At which pressure does the lattice parameter a of CaO (rock salt) come to 4.7180 Å, within 0.0070 Å? Runs with PBEsol in the unnamed plane-wave code were made to find out. No runs were possible between or beyond the listed settings, which were 0, 4, 8 and 12 GPa.

The search began at 0 GPa, which gave 4.7671 Å. So far the value had been too high. It is known that pressure usually shortens the lattice parameters. On that basis 4 GPa was chosen next, and it gave 4.7161 Å. With this the target was reached within the tolerance. The search took two runs in total. The runs, interpolated, placed an exact 4.7180 Å near 3.85 GPa.